**Tuning the density of GaNi2Ru (Heusler) by pressure**

The question is at which pressure the density of GaNi2Ru (Heusler) reaches 10.06 g/cm³, within 0.03 g/cm³. I answer it with PBE calculations in VASP 6.6.1. For this check, calculations are possible at 0, 4, 8 and 12 GPa only, and I cannot add intermediate settings.

At 8 GPa the result is 9.90 g/cm³.

It is known that pressure raises the density. The value I have is too low, so I stepped to 12 GPa on the appropriate side and obtained 10.06 g/cm³.

This is close enough to the target of 10.06 g/cm³, and the search ends after two runs.